Out of 9 films that contain oxygen, I wanted one whose ionisation energy came to 7.325 eV within 0.100 eV. I ran PBE+D4 calculations in CP2K, one candidate after another. For each candidate, the mean nearest-neighbour distance from earlier calculations is shown in the table.

| candidate | crystal structure | film | mean nearest-neighbour distance (Å) |
|---|---|---|---|
| KBrO3(11-20) | R3m | 11.8 Å | 1.9246 |
| ZnO(10-10) | – | 8 Å, O at the surface | 1.9186 |
| Bi2TeO2(101) | I4/mmm | 11.5 Å | 2.4457 |
| Li2In2S3O(11-20) | – | 8 Å, O at the surface | 2.2102 |
| Al2O3(0001) | R-3c | 6.5 Å | 1.7819 |
| MgO(11-20) | P6_3/mmc | 5.2 Å | 2.0012 |
| CaSO4(110) | F-43m | 12.0 Å | 1.6253 |
| SiO2(001) | rutile | 4.0 Å | 1.6572 |
| Bi2SeO2(101) | I4/mmm | 11.2 Å | 2.3810 |

Among films that contain oxygen, earlier results showed mean nearest-neighbour distance and ionisation energy mostly moving in opposite directions: a larger mean nearest-neighbour distance usually meant a lower ionisation energy. This guided the choice. I started with KBrO3(11-20), which gave 6.446 eV. That was too low, so I took a crystal with a smaller mean nearest-neighbour distance next: SiO2(001), with a mean nearest-neighbour distance of 1.6572 Å. It gave 7.125 eV. The result fell short, so the next pick was CaSO4(110), which has a smaller mean nearest-neighbour distance (1.6253 Å). That gave 7.259 eV. With this crystal inside the tolerance, the search was complete after three runs.